For Ga2PN (P4/mmm), runs with r2SCAN in the unnamed code search for the share of Ga replaced by Al that brings the maximum zone-centre vibration frequency to 437 cm⁻¹, within 7 cm⁻¹. At settings other than 0, 25, 50, 75 and 100 %, no runs can be done.

First run: 75 %, giving 524 cm⁻¹.

With the value above target and no direction yet known, a run at 25 % follows and yields 439 cm⁻¹.

This falls within the tolerance, so the search for 437 cm⁻¹ ends with two runs.